Screening sheets that contain selenium for a target in-plane Young's modulus

PBEsol calculations in CP2K 2026.2, one candidate at a time, are used to find which of 13 sheets that contain selenium reaches an in-plane Young's modulus of 63.36 N/m within 3.00 N/m. Earlier calculations give the mean nearest-neighbour distance of each candidate:

```json
[
  {"candidate": "MoSe2", "mean nearest-neighbour distance (Å)": 2.534},
  {"candidate": "WSeS", "mean nearest-neighbour distance (Å)": 2.448},
  {"candidate": "InSe", "mean nearest-neighbour distance (Å)": 2.663},
  {"candidate": "Pb2SeS", "mean nearest-neighbour distance (Å)": 2.758},
  {"candidate": "TiSeS", "mean nearest-neighbour distance (Å)": 2.467},
  {"candidate": "Sn2SeS", "mean nearest-neighbour distance (Å)": 2.667},
  {"candidate": "In2TeSe", "mean nearest-neighbour distance (Å)": 2.750},
  {"candidate": "HfSeS", "mean nearest-neighbour distance (Å)": 2.562},
  {"candidate": "SnSeS", "mean nearest-neighbour distance (Å)": 2.669},
  {"candidate": "SnSe2", "mean nearest-neighbour distance (Å)": 2.750},
  {"candidate": "ZrTeSe", "mean nearest-neighbour distance (Å)": 2.752},
  {"candidate": "ZrSeS", "mean nearest-neighbour distance (Å)": 2.601},
  {"candidate": "WSe2", "mean nearest-neighbour distance (Å)": 2.535}
]
```

For sheets that contain selenium, earlier results link a larger mean nearest-neighbour distance mostly to a lower in-plane Young's modulus. This guides the selection.

The first candidate, SnSe2, gives 59.22 N/m.

This is too low, so a crystal with a smaller mean nearest-neighbour distance follows: SnSeS (2.669 Å), giving 62.58 N/m.

With this result, the crystal matching 63.36 N/m is found.